The target is a mean nearest-neighbour distance of 2.375 Å ± 0.001 Å for AlGaInP3 (Cm). The required strain along [010] under uniaxial stress is found from r2SCAN runs in VASP. Calculations are available only at -4.5, -3, -1.5 and 0 %.

A first calculation at 0 % yields 2.390 Å. The value is too high. Since stretching a crystal usually moves its atoms apart, the next setting is -1.5 %, which gives 2.388 Å. The last step did not go far enough. The next run, at -3 %, gives 2.383 Å. A straight line through the last two runs reaches the target at about -5.4 %. The nearest available setting, -4.5 %, gives 2.375 Å. The result lies within tolerance, so the search stops after four runs.

The complete sequence of runs is given in the following table.

| strain (%) | mean nearest-neighbour distance (Å) |
|---|---|
| 0 | 2.390 |
| -1.5 | 2.388 |
| -3 | 2.383 |
| -4.5 | 2.375 |